This memo records a search for the biaxial strain in the (0001) plane at which SiO2 (P3_121) has a density of 2.664 g/cm³, within 0.009 g/cm³, using BKS in LAMMPS. Runs are available only at the following settings: -2, -1, 0, +1 and +2 %.

Run 1 at 0 %: 2.618 g/cm³. Stretching a crystal usually lowers its density. With the value too low, this points to -1 % as the next setting. Result: 2.660 g/cm³. The target of 2.664 g/cm³ is met within tolerance, and the search stops here.